**Selecting from crystals that contain tantalum by density**

This search covers 13 crystals that contain tantalum, and the aim is a density of 5.269 g/cm³ within 0.300 g/cm³. Candidates are calculated one by one with PBEsol in VASP 6.6.1.

For every candidate, the known mean atomic mass is given in the following table.

```
candidate      structure  mean atomic mass (u)
YTaSe4              P2/c                 97.62
Ta6ZnNi             Pm-3                151.22
TaMoCN              R-3m                 75.73
CaTaB4C4            P4/m                 31.23
TaNbMo2          Heusler                116.44
TaNbPN                P1                 79.71
HfTaNbN3            P3m1                 82.39
Li4TaNb2BiO12         R3                 39.77
Ta4SnPbC4           P3m1                109.78
Ta3VO10              P-4                 53.84
Ta5SiB2           I4/mcm                119.31
Li2TaNbO6          Fm-3m                 38.37
TaNbMoC2             R3m                 78.77
```

In earlier results for crystals that contain tantalum, the density is mostly higher where the mean atomic mass is higher. This is used to choose the next candidate.

A first calculation, for TaNbMo2, yields a density of 11.855 g/cm³.

With the result too high, Ta3VO10 is chosen for its lower mean atomic mass of 53.84 u. It yields 6.559 g/cm³.

According to a straight line through the last two points, a mean atomic mass of about 38.59 u should meet the target. The closest remaining choice, Li2TaNbO6 at 38.37 u, gives 5.257 g/cm³.

That value lies close enough to 5.269 g/cm³, and this crystal ends the search after three runs.